At what biaxial strain in the (0001) plane does the minimum direct gap of MgCdGeSnO6 (R3) reach 2.483 eV, within 0.020 eV? Calculations with r2SCAN in GPAW answer this. Each run must use one of the listed settings. These are -3, -1.5, 0, +1.5 and +3 %.

Run one is at 0 %. It yields 2.317 eV. The result is too low. One run says nothing about direction. So −3 % is tried. The result is 2.475 eV. That is close enough to 2.483 eV. The search stops after two runs.